## Tuning the density of KCl (rock salt) by share of K replaced by Cs

This workflow looks for the share of K replaced by Cs that brings the density of KCl (rock salt) to 2.409 g/cm³, allowing a deviation of 0.070 g/cm³, and answers the question with PBEsol calculations in VASP. No runs can be made between the listed settings, which are 0, 25, 50, 75 and 100 %.

At 100 %, the starting point, the result is 3.405 g/cm³.

With the starting setting at the edge of what is available and its result above the target, the search can only proceed in one direction. It moves to 50 %, where the calculation returns 2.746 g/cm³.

A straight line through the last two runs reaches the target at about 24 %. The nearest available setting is 25 %, which gives 2.397 g/cm³.

With this, the target of 2.409 g/cm³ is met within the tolerance, and no further runs are needed.